The task is to find, among 8 crystals that contain magnesium, a crystal whose shear modulus is 23.1 GPa within 0.6 GPa. We use MEAM in LAMMPS and calculate one candidate after the other.

Earlier calculations give the volume per atom of each candidate, listed in the table below.

| candidate | structure | volume per atom (Å³) |
|---|---|---|
| Li7Mg | Im-3m | 20.70 |
| MgAl4 | C2/m | 17.78 |
| LiMg2 | P-62m | 21.99 |
| LiMg | CsCl type | 19.77 |
| Mg5Al3 | Amm2 | 20.68 |
| LiMg3 | Fm-3m | 22.03 |
| MgAl7 | R-3m | 17.30 |
| LiMg2 | P6_3/mmc | 21.67 |

To choose the next candidate, we use a trend seen in earlier results for crystals that contain magnesium: those with a larger volume per atom mostly have a lower shear modulus.

The first candidate is LiMg2 (P-62m), and its shear modulus comes out as 10.6 GPa. The result is below the target. We therefore pick a crystal with a smaller volume per atom, LiMg (19.77 Å³), and get 14.4 GPa. The value is too low, so we choose MgAl4, which has a smaller volume per atom of 17.78 Å³. The calculation gives 24.7 GPa. This is where the search stops without a match. Going by the results so far and the rule we used to pick candidates, the crystal we want should have a volume per atom between 17.78 Å³ and 19.77 Å³. None of the untried candidates falls in that window. The closest we got was MgAl4, with 24.7 GPa.